### Choosing the volume per atom that gives SnO2 (fluorite) a wanted pressure

The question is at which volume per atom the pressure of SnO2 (fluorite) reaches 4.1 GPa, within 0.7 GPa. Calculations with PBEsol in VASP 6.6.1 answer it. Calculations are available only at 10.689, 10.841, 10.956, 10.958, 11.177, 11.371, 11.396, 11.599 and 11.826 Å³.

At 10.689 Å³, the first run gives 6.0 GPa. The current value is too high. From physics, a smaller volume means a higher pressure. The search therefore moves to 10.841 Å³. This run gives 2.6 GPa. No available setting meets the target. The results for 10.689 Å³ and 10.841 Å³ lie on either side of 4.1 GPa. Both miss the tolerance. The closest is 10.841 Å³, which gives 2.6 GPa. Straight-line interpolation puts the target at about 10.774 Å³.